# On the biaxial strain in the (100) plane at which ZrSi2GeO8 (P2/m) attains a set minimum direct gap

The search concerns ZrSi2GeO8 (P2/m): which biaxial strain in the (100) plane gives a minimum direct gap of 1.314 eV, within 0.008 eV? It is carried out with PBEsol in GPAW. Relaxation of the structures was done earlier, with PBE, a different method. Runs are restricted to the settings -2, -1, 0, +1 and +2 %.

First, 0 % is tried, giving 1.374 eV. The result exceeds the target. To learn the direction, a second run is made at +2 %. It gives 1.471 eV.

The last two runs, joined by a straight line, point to about -1.2 %. At -1 %, the nearest available, 1.332 eV is obtained. Progress was made in the right direction, but more is needed. A run at -2 % gives 1.310 eV. This result lies within the tolerance, so no further runs are needed. Total: four runs.